## Finding the share of Pb replaced by Ge at which MgHgPb2As4 (I-4) reaches a target volume per atom

The question: at which share of Pb replaced by Ge does the volume per atom of MgHgPb2As4 (I-4) reach 28.3 Å³, within 0.2 Å³? We answer it with PBEsol calculations in VASP. The available settings are 0, 25, 50, 75 and 100 %. No other values can be run.

At 0 %, the first run gives 29.4 Å³. The first run used the setting at one end of the range, and its value came out too high. Only settings on one side remain, so 50 % is next. It gives 27.1 Å³. A straight line through the last two runs reaches the target at about 24 %. The nearest available setting is 25 %. It gives 28.2 Å³. The result lies within the tolerance, so the search is over.